**Adjusting pressure to reach a set lattice parameter a for N (C2/c)**

For N (C2/c), the pressure that gives a lattice parameter a of 5.34 Å, within 0.04 Å, is sought here with rVV10 in the unnamed code. The accessible settings are limited to 0, 2, 4, 6 and 8 GPa, and no intermediate values can be run.

The search starts at 2 GPa, which gives 5.74 Å.

So far the result is too high, and pressure usually shortens the lattice parameters. This points to 4 GPa as the next setting, which yields 5.55 Å.

A straight line through the last two runs reaches the target at about 6.2 GPa. The nearest available setting is 6 GPa, which gives 5.43 Å.

Using a straight line through the last two runs, the estimate is about 7.5 GPa. The nearest setting, 8 GPa, yields 5.32 Å.

This meets the target of 5.34 Å within the tolerance, and no further runs are needed after four runs.